## Which of the crystals of space group C2/m meets a target band gap?

Among 9 crystals of space group C2/m, we seek one with a band gap of 4.569 eV to within 0.200 eV, calculating the band gap with GLLB-SC in GPAW 26.7.0 for one candidate at a time. The geometries used here were obtained from earlier relaxations with PBEsol.

For each candidate, the mean atomic mass is available in advance and is shown below.

| candidate | mean atomic mass (u) |
|---|---|
| HfSiGe4N8 | 43.51 |
| GaInN2 | 53.14 |
| Mg3Sb2 | 63.29 |
| TiO2 | 26.62 |
| CdPb5Te6 | 159.50 |
| Pb4Te2SeS | 149.38 |
| SnPb3Te2Se2 | 144.18 |
| Ru3OsP8 | 61.77 |
| GaIn3N4 | 58.78 |

In the case of crystals of space group C2/m, earlier work shows that a higher mean atomic mass is largely associated with a smaller band gap, and the search is steered accordingly.

For the first candidate, SnPb3Te2Se2, the calculated band gap is 0.621 eV.

The result is below the target, so HfSiGe4N8, with a lower mean atomic mass of 43.51 u, is calculated next and gives 2.140 eV.

With the value too low, a lower mean atomic mass is sought, and TiO2 (26.62 u) is selected. It returns 4.997 eV.

The search concludes without identifying a suitable crystal. The data gathered so far, together with the search criterion, place the required mean atomic mass in the range 26.62 u to 43.51 u, yet no candidate still awaiting calculation lies in this range. The nearest value, 4.997 eV, belongs to TiO2.